Calculations with CHGNet 0.3.0+D3(BJ) in the chgnet package are used to determine the biaxial strain in its plane at which the mean nearest-neighbour distance of WMoS4 (single layer) equals 2.401 Å, within 0.001 Å. Only a limited set of settings is available for the calculations, namely -1.5, -0.75, 0, +0.75 and +1.5 %.

The search is begun at −0.75 %, where 2.405 Å is found.

The next setting is fixed by the observation that stretching a crystal usually moves its atoms apart. As the present value is too high, the run is made at −1.5 %. It gives 2.401 Å.

This is within the tolerance, and the search is ended.